**The transverse strain of AlNi (CsCl type) as a function of strain along [111] under uniaxial stress**

A series of EAM calculations in LAMMPS was undertaken to establish the strain along [111] under uniaxial stress at which the transverse strain of AlNi (CsCl type) lies within 0.04 % of 0.37 %. Only the settings -2, -1, +1 and +2 % are open to calculation in the present work.

The initial run was made at +1 % and produced -0.19 %. Because a crystal that is stretched in one direction usually shrinks across it, a value that is too low indicates which side of the range to pursue. The run at -1 % was chosen on that basis and yields 0.20 %. A linear estimate from the last two results places the target at about -1.9 %. The run was made at -2 %, the closest setting available, and yielded 0.40 %. The tolerance is met, and the search is accordingly closed.